The isotropic strain is sought at which the energy above the undeformed crystal of AlRu (CsCl type) comes to 8 meV/atom (tolerance 2 meV/atom). Method: r2SCAN in the unnamed plane-wave code. The search is restricted to the settings -3, -2.5, -2, -1.5, -1 and -0.5 %.

A first run at -0.5 % yields 2 meV/atom.

So far the value is too low, and the energy rises as the crystal is deformed further. This points to -1 %, giving 8 meV/atom. This lies within the tolerance. Done after two runs.